Calculations with PBEsol in the unnamed plane-wave code are made, candidate by candidate, to find which of 10 crystals that contain cadmium reaches an effective electron mass of 0.055 mₑ within 0.010 mₑ.

The band gap of each candidate is known from earlier calculations and is listed below.

| candidate | band gap (eV) |
|---|---|
| Cd2Pb2Te3Se (P3m1) | 1.173 |
| Mg2Zn2CdTe5 (I-4m2) | 1.337 |
| Zn2CdHgSe2S2 (Pm) | 0.361 |
| Mg2ZnCd3Te6 (P31m) | 1.226 |
| Mg2Zn2CdS5 (Imm2) | 2.047 |
| CdCu2SiSeS3 (Cm) | 0.878 |
| CdCuAgSiS4 (I-4) | 0.895 |
| Y2CdSiO6 (R-3) | 3.542 |
| Zn2Cd3Se2S3 (R3m) | 0.671 |
| NaLi5CdBr8 (Immm) | 3.213 |

For crystals that contain cadmium, earlier results indicate that the effective electron mass is mostly larger where the band gap is larger. Candidates are chosen accordingly.

A value of 0.146 mₑ is calculated for the first candidate, CdCu2SiSeS3. As the last value lies above the target, Zn2CdHgSe2S2, with a smaller band gap of 0.361 eV, follows. It yields 0.058 mₑ. This is the crystal that was looked for. The search is concluded after two runs.